### Searching films that contain niobium for a wanted ionisation energy

Using PBE in Quantum ESPRESSO 7.5, we calculate the ionisation energy of 12 films that contain niobium one at a time until one comes to 7.972 eV, within 0.200 eV. The following table summarises what earlier calculations tell us about the mean nearest-neighbour distance of each candidate.

| candidate | crystal structure | film | mean nearest-neighbour distance (Å) |
|---|---|---|---|
| Ba2LaNbO6(010) | C2/m | 6.1 Å | 2.15 |
| LuNbO4(001) | P2/c | 10.5 Å | 1.94 |
| NbCrO4(110) | I4_1md | 4.7 Å | 1.87 |
| TiNbO4(001) | P2_1/c | 5.1 Å | 1.89 |
| NbN(110) | I4_1md | 7.2 Å | 2.14 |
| NbBO4(110) | I4_1/amd | 6.7 Å | 1.58 |
| Li2NbBiO6(11-20) | R-3 | 5.3 Å | 1.95 |
| YNbO4(100) | P2_1 | 15.6 Å | 2.00 |
| HfNbO4(001) | P2_1/c | 10.6 Å | 1.97 |
| LiNbO3(11-20) | R3c | 10.4 Å | 1.88 |
| NbAlO4(100) | C2/m | 5.8 Å | 1.86 |
| Li2TaNbO6(010) | Amm2 | 10.0 Å | 1.90 |

To choose the next candidate, we rely on a trend seen in earlier results for films that contain niobium: a larger mean nearest-neighbour distance mostly comes with a lower ionisation energy.

1. Starting with YNbO4(100), we get 6.786 eV.
2. To bring the result up, we choose Li2TaNbO6(010), whose mean nearest-neighbour distance is smaller at 1.90 Å. The calculation gives 7.510 eV.
3. A linear estimate from the last two results places the target near a mean nearest-neighbour distance of 1.84 Å. The closest remaining candidate is NbAlO4(100), at 1.86 Å, which gives 7.486 eV.
4. For NbAlO4(100) the result moved the wrong way, against the rule of thumb, which shows that the mean nearest-neighbour distance does not settle everything. The search continues. To bring the result up, we choose NbBO4(110), whose mean nearest-neighbour distance is smaller at 1.58 Å. The calculation gives 7.842 eV.

With this result inside the tolerance, the search has found its crystal after four runs.